The aim is to find the pressure at which RbAgI2 (P-3m1) has a volume per atom of 34.31 Å³, to within 0.20 Å³. Calculations use PET-MAD-S 1.6 in UPET. The choice of setting is limited to 0, 1, 2, 3 and 4 GPa.

We start at 1 GPa. The result is 35.64 Å³. The current result is too high. It is known that pressure lowers the volume per atom. This points to 3 GPa, which gives 33.41 Å³.

A straight line through the last two runs reaches the target at about 2.2 GPa. The nearest available setting is 2 GPa. It gives 34.42 Å³. That is close enough to 34.31 Å³. No further runs are needed.